Using GPAW with WC, we calculate the shear modulus of 8 crystals that contain gallium, one at a time, looking for a value of 48.95 GPa within 1.00 GPa.

The following table gives the formation energy for each candidate, as found in earlier calculations.

\begin{tabular}{lrr}
\hline
candidate & structure & formation energy (eV/atom) \\
\hline
Ga5As4P & I-4 & -0.32 \\
Ga4As3P & Amm2 & -0.32 \\
AlGaB2As4 & P-42m & 0.00 \\
LaAlGa & P-6m2 & -0.59 \\
GaBP2 & P-4m2 & -0.18 \\
AlGaTeSeS & Cc & -0.64 \\
GaB3P4 & P-43m & -0.20 \\
GaP & wurtzite & -0.38 \\
\hline
\end{tabular}

To guide the choice, we rely on earlier results for crystals that contain gallium: where the formation energy is higher, the shear modulus is mostly higher as well.

For AlGaTeSeS, the first candidate, the calculated shear modulus is 18.03 GPa.

Too low. A higher formation energy should help, so GaP is next, with a formation energy of −0.38 eV/atom. It gives 49.59 GPa.

This crystal meets the requirement, so no further candidates need to be checked.